Runs with PBEsol in SIESTA 5.4.2 were made to find the biaxial strain in the (001) plane at which Si4Ge3Sn3 (Imm2) had a mean nearest-neighbour distance of 2.5126 Å, within 0.0020 Å. Runs were possible only at the following settings: -1.5, -0.75, 0, +0.75 and +1.5 %.

A first calculation was made at 0 %. The result was 2.4969 Å.

The run left the value too low. As stretching a crystal usually moves its atoms apart, the setting was moved to +1.5 %, and the result was 2.5124 Å. This met the tolerance, and no further runs were needed. In total, two runs were made.